Among 14 crystals of space group P4/mmm, a crystal is sought whose bulk modulus lies within 8.00 GPa of 144.55 GPa. The bulk modulus is obtained candidate by candidate from MACE-MPA-0 calculations in MACE. Earlier calculations provide the volume per atom for every candidate, as set out in the following table.

| candidate | volume per atom (Å³) |
|---|---|
| NbCu6Mo | 13.3 |
| Ba2MoGeO6 | 13.5 |
| Ba3CaAs2O | 36.8 |
| Ru2SiGe | 13.2 |
| Al2PtIr | 14.2 |
| Hf2VNi | 17.0 |
| AlGaFe2 | 12.1 |
| LiTiCo6C2 | 10.5 |
| ZrHfSiB | 16.9 |
| CsKNb2O6 | 14.0 |
| NbCo2Rh | 13.1 |
| LaPbBi2 | 31.6 |
| NbAl5Ni4 | 12.9 |
| TaNbRu2 | 16.2 |

The choice among the candidates draws on earlier results for crystals of space group P4/mmm, in which those with a larger volume per atom mostly have a lower bulk modulus. The first candidate is Ba3CaAs2O, whose bulk modulus comes out as 27.82 GPa. As the value is too low, the search moved to a smaller volume per atom, taking LaPbBi2 (31.6 Å³). The outcome was 49.99 GPa. The result lies below the target. Accordingly, Hf2VNi was selected, whose volume per atom of 17.0 Å³ is smaller. Its calculation yielded 115.34 GPa. The last two results, taken on a straight line, point to a volume per atom of approximately 10.5 Å³. This is best matched among the remaining crystals by LiTiCo6C2, with 10.5 Å³. The result was 190.59 GPa. From a linear estimate through the last two points, a volume per atom of about 14.5 Å³ is expected to meet the target. Al2PtIr, with 14.2 Å³, lies closest, and it gave 241.79 GPa. The outcome for Al2PtIr departs from the rule of thumb, as it moved away from the target. This shows that volume per atom alone does not decide the matter. The search goes on. As the value is too high, the search moved to a larger volume per atom, taking ZrHfSiB (16.9 Å³). The outcome was 142.49 GPa. As this agrees with the target of 144.55 GPa, the crystal in question is the one sought, found after six runs.